Among 11 crystals with the rock-salt structure, the one with a minimum direct gap of 9.216 eV, within 0.300 eV, is sought. The minimum direct gap is calculated for one candidate at a time, with G0W0@PBE in VASP 6.6.1. A separate method, PBEsol, was used earlier to relax the structures.

Known values of mean atomic mass are given for all candidates in the following table.

```
candidate  mean atomic mass (u)
MgTe                      75.95
LiI                       66.92
LiBr                      43.42
BeO                       12.51
CaTe                      83.84
BeS                       20.54
KH                        20.05
CaS                       36.07
LiF                       12.97
LiCl                      21.20
BaSe                     108.15
```

It has been found for crystals with the rock-salt structure that, where the mean atomic mass is higher, the minimum direct gap is mostly smaller. This guides the search. The first candidate is LiF. Its minimum direct gap comes out as 13.584 eV. Too high a value is found. Next comes LiI, whose mean atomic mass is higher, at 66.92 u. The result is 6.266 eV. A straight line through the last two results puts the target at a mean atomic mass of about 45.17 u. Of the crystals left, LiBr comes nearest, with 43.42 u. It gives 7.373 eV. The value is too low. The next candidate, LiCl, has a lower mean atomic mass (21.20 u). For it, 9.067 eV is obtained. This is the crystal that was looked for, and the search ends.